Exercise: at which biaxial strain in the (0001) plane does the minimum optical phonon frequency of MgZnO2 (R3m) reach 102.7 cm⁻¹, within 0.8 cm⁻¹? Calculations with PBE in VASP answer this. Only the settings -4.5, -3, -1.5 and 0 % can be used for runs.

Run 1, at 0 %, gives 119.1 cm⁻¹. Result of the first run: too high, at the end of the range. Hence the search continues on the one remaining side, with -1.5 %, which gives 113.1 cm⁻¹. A straight line through the last two runs reaches the target at about -4.1 %. The nearest available setting is -4.5 %, which gives 102.2 cm⁻¹. This matches 102.7 cm⁻¹ within the tolerance, which ends the search.